**Finding the strain along [110] under uniaxial stress that gives Ge (diamond) a specified uniaxial stress**

At which strain along [110] under uniaxial stress does the uniaxial stress of Ge (diamond) come to 1.01 GPa, within 0.10 GPa? Calculations with rev-vdW-DF2, carried out in CP2K, are used to answer this. Runs are possible at -1, -0.5, +0.5 and +1 %, and at no intermediate or other setting.

The initial calculation at -1 % yields -1.01 GPa. The current value is too low. It is known that more stretching needs more tensile stress, so the search continues with -0.5 %, which yields -0.50 GPa.

Taking the last two runs and assuming a straight line, the target is expected near +0.98 %. The nearest possible setting is +1 %, and it gives 0.94 GPa. The target is thus met within the tolerance, and the search concludes after three runs.